The aim is to find the strain along [110] under uniaxial stress at which the mean nearest-neighbour distance of BeSe (zinc blende) equals 2.2298 Å to within 0.0004 Å. I use GFN1-xTB calculations carried out with tblite. Only the settings -2.4, -1.2, 0, +1.2 and +2.4 % could be computed, so the answer has to be chosen from among them.

I begin at 0 %, where I find 2.2273 Å.

At this point my result was too low. It is known that stretching a crystal usually moves its atoms apart, so the next setting I chose was +2.4 %, and it yielded 2.2297 Å. This is close enough to 2.2298 Å to meet the tolerance, and I stopped there.